Here's the question: at which pressure does the lattice parameter c of HfSnO4 (P-4m2) reach 5.28 Å, to within 0.01 Å? We answer it with r2SCAN calculations in VASP 6.6.1. The runs available to us cover 0, 3, 6, 9 and 12 GPa, and nothing in between.

First we try 0 GPa, which gives 5.32 Å. We are too high at this point. The physics helps here: pressure usually shortens the lattice parameters. So we move to 6 GPa, and that gives 5.24 Å.

If the change were linear, the target would be at about 3.0 GPa. Nearest to that is 3 GPa, and the run there gives 5.28 Å. Close enough to 5.28 Å, and the search ends after three runs.